### Worked solution: a target band gap among crystals that contain sodium

I search 14 crystals that contain sodium for a band gap of 4.22 eV, allowing 0.20 eV. One candidate at a time, I compute the band gap with SCAN in VASP 6.6.1. I did not relax the structures again, as this had been done beforehand with PBEsol.

Known in advance is the mean atomic mass of each candidate, as follows.

```
candidate           mean atomic mass (u)
Na2SO4 (Fddd)                       20.3
NaIO2F2 (Cmcm)                      36.6
NaNbO3 (Pm)                         32.8
NaTa3O8 (Pmmn)                      57.8
CsKNa2 (P4/mmm)                     54.5
KNaLi2Te2 (Pccm)                    55.2
Na2NbSbO6 (P4/mmm)                  35.7
NaLaSn2O6 (I-42m)                   49.5
BaNaCeAsO6 (F-43m)                  47.1
Na2AsPH8O10 (Pm)                    14.5
NaScO2 (I4_1/amd)                   25.0
NaCrSe2 (R-3m)                      58.2
NaInSi2O6 (C2/c)                    29.0
NaAg4Bi2 (R-3m)                    124.6
```

I choose using a trend from earlier results for crystals that contain sodium: where the mean atomic mass is higher, the band gap is mostly smaller.

First I calculate Na2NbSbO6: 1.48 eV.

Too low. I move to a lower mean atomic mass and choose Na2AsPH8O10 (14.5 u), which gives 4.83 eV.

Linear estimate: a mean atomic mass of about 18.4 u. Among the remaining crystals Na2SO4 is closest, with 20.3 u, and I find 5.75 eV.

The value for Na2SO4 moved the wrong way. The mean atomic mass is clearly not the only thing that counts, and I continue. To bring the value down I need a higher mean atomic mass, so I calculate NaNbO3 (32.8 u) and find 2.39 eV.

The straight line through the last two results crosses the target at a mean atomic mass of about 26.0 u. I therefore calculate NaScO2 (25.0 u), which gives 4.09 eV.

This is the crystal I was looking for, found after five runs.